## Tuning the lattice parameter b of V3Mn3Sn2 (Pm) through the pressure

At which pressure does V3Mn3Sn2 (Pm) attain a lattice parameter b of 4.3630 Å within 0.0050 Å? I address this question with MACE-MPA-0 in MACE 0.3.16. I could only run calculations at 0, 2.5, 5 and 7.5 GPa, so the answer is restricted to these settings.

My first run, at 0 GPa, gives 4.3989 Å. At this point my result was too high. It is known that pressure usually shortens the lattice parameters, so the next setting I chose was 2.5 GPa, and it yielded 4.3601 Å. This is close enough to 4.3630 Å to meet the tolerance, and I stopped there.